### Finding the pressure at which ZrHf7C8 (C2/m) reaches a target lattice parameter c

We look for the pressure at which ZrHf7C8 (C2/m) has a lattice parameter c of 9.240 Å. A difference of 0.006 Å is allowed. The runs use PET-OMat-S in UPET. Only a fixed set of settings can be used. These are 0, 2.5, 5 and 10 GPa.

The first run, at 0 GPa, gives 9.306 Å. The last run gives a value that is too high. The next setting follows from the fact that pressure usually shortens the lattice parameters. It is 2.5 GPa, and it gives 9.273 Å. Fit a straight line to the last two points. It predicts the target at about 5.0 GPa. So we try 5 GPa, which gives 9.240 Å. This is close enough to 9.240 Å. The search ends after three runs.